Using HSE06@PBE in GPAW, we search for the biaxial strain in the (0001) plane that gives Na2TaNbO6 (R3) a band gap of 4.59 eV, within a tolerance of 0.01 eV. The structures used here had already been relaxed with PBEsol. Keep in mind that the runs are limited to -1, 0, +1 and +2 %.

The first run, at 0 %, gives 4.51 eV.

This lies below the target. To see which way the value moves, we run at −1 % as well and get 4.59 eV. This is within the tolerance, and no further runs are needed.